### A target formation energy among crystals that contain gallium

The question is which of 11 crystals that contain gallium has a formation energy of -0.47 eV/atom, to within 0.03 eV/atom. Candidates are calculated one after the other with PET-OMat-S in UPET 0.3.1.

For each candidate, earlier calculations provide the mean nearest-neighbour distance. They are summarised below.

```
candidate          mean nearest-neighbour distance (Å)
Ga8SbP7 (Cm)                                     2.394
Ga2Cu2SeS3 (C2)                                  2.325
YScGa2N4 (P4mm)                                  2.047
GaIn3As2N2 (Fmm2)                                2.231
Al2GaBN4 (P3m1)                                  1.781
AlGaIn2Sb4 (Fmm2)                                2.740
Ga2In3AsN4 (Imm2)                                2.130
LuScGa6N8 (C2/m)                                 2.088
Sr2TaGaN4 (P4mm)                                 2.103
BaZn2Ga2 (P4/nmm)                                2.833
AlGa4P5 (I-4)                                    2.382
```

Earlier work on crystals that contain gallium links the mean nearest-neighbour distance to the formation energy. Where the mean nearest-neighbour distance is larger, the formation energy is mostly higher as well. This guides the selection.

Ga2In3AsN4 is calculated first. The result is -0.05 eV/atom.

Too high a value calls for a smaller mean nearest-neighbour distance. The candidate YScGa2N4, with 2.047 Å, is calculated next and gives -0.88 eV/atom.

Drawing a straight line through the two latest results gives a mean nearest-neighbour distance of roughly 2.088 Å. Among those left, LuScGa6N8 lies nearest, at 2.088 Å. It yields -0.47 eV/atom.

This crystal is therefore the one sought, and the search ends.